Among 10 crystals of space group P4/mmm that contain oxygen, we look for one whose mean nearest-neighbour distance is 1.99 Å, to within 0.01 Å. Each candidate is calculated in turn with PBE, using VASP 6.6.1. The table below gives the mean atomic mass of each candidate, which is known beforehand.

\begin{tabular}{lr}
\hline
candidate & mean atomic mass (u) \\
\hline
Li2ZnSeO & 35 \\
Ba3Zr2TaO9 & 61 \\
SrNb2PbO6 & 58 \\
Sr2TiPbO6 & 53 \\
Ba2TiMoO6 & 51 \\
Sr3Fe2NiO6 & 44 \\
YScAl2O6 & 28 \\
LiHf2AlO6 & 49 \\
Ba2LaTi3O8 & 49 \\
V2CO & 32 \\
\hline
\end{tabular}

In earlier results for crystals of space group P4/mmm that contain oxygen, the crystals whose mean atomic mass is higher mostly have a mean nearest-neighbour distance that is larger. This trend guides the choice.

1. The search starts with V2CO. Its mean nearest-neighbour distance is 2.08 Å.
2. Too high. Following the rule of thumb, we choose YScAl2O6, whose mean atomic mass of 28 u is lower, and find 1.99 Å.

Its result lies within the tolerance of the target, so this is the crystal sought, found after two runs.